To find at which thickness of a film with (10-10) faces the density of states near the Fermi level of Ta2C (CdI2 type) comes to 0.58 states/eV per atom, within 0.01 states/eV per atom, we ran calculations with PBEsol in the unnamed plane-wave code. The available settings are limited to 8, 10.7, 13.4 and 16.1 Å, and no runs are possible between or beyond them.

Starting at 13.4 Å, the calculation gives 0.64 states/eV per atom. The result is too high. To see which way to move, a second run is made at 10.7 Å, giving 0.68 states/eV per atom. The result moved away from the target. The next run therefore goes to the other side, at 16.1 Å, and gives 0.58 states/eV per atom. This meets the tolerance, and no further runs are needed.